# Search over biaxial strain in the (110) plane for a target density in LiH2N (I-4)

The target is a density of 1.28 g/cm³ for LiH2N (I-4), with a tolerance of 0.01 g/cm³. We vary the biaxial strain in the (110) plane and compute each setting with PET-MAD-S 1.6 in UPET 0.3.1. Runs are possible only at -4.5, -3, -1.5 and 0 %, and the search therefore stays within this set.

We begin with a run at 0 %. It gives 1.22 g/cm³.

So far the value is too low. We know that stretching a crystal usually lowers its density. The next run therefore uses −1.5 % and returns 1.25 g/cm³.

A straight line through the last two runs reaches the target at about −3.0 %. The nearest available setting is −3 %, and it gives 1.28 g/cm³.

With this result inside the tolerance around the target of 1.28 g/cm³, the search concludes after three runs.